This part of the data set asks which of 11 crystals that contain lead has a formation energy of -1.50 eV/atom, within 0.09 eV/atom. The formation energy is calculated for one candidate at a time with PBEsol in VASP. Earlier calculations give the volume per atom for every candidate, as shown in the following table.

| candidate | volume per atom (Å³) |
|---|---|
| K2SnPbO4 (P-6m2) | 19.874 |
| MgZr2PbS6 (Pmm2) | 27.085 |
| ZrAl2PbO6 (Imm2) | 10.502 |
| MgHg2PbTe4 (R3m) | 36.922 |
| Hf3Fe3GePb2 (P-6) | 17.419 |
| GePb5 (P3m1) | 37.871 |
| Si2GeSnPbC3 (Pm) | 15.837 |
| Sr2MgPb2O7 (P-42_1m) | 17.257 |
| La2GePbO6 (P4/mmm) | 14.206 |
| SrHf2PbS6 (Amm2) | 22.938 |
| CdPb4Te5 (C2/m) | 32.089 |

For crystals that contain lead, the volume per atom and the formation energy have mostly risen together in earlier results. Those with a larger volume per atom tend to have a higher formation energy, and this guides the choice.

For the first candidate, CdPb4Te5, the calculation gives -0.34 eV/atom.

To bring the result down, the search picks a crystal with a smaller volume per atom: SrHf2PbS6 (22.938 Å³). It gives -1.45 eV/atom.

This crystal fits the search, and no further candidates are needed.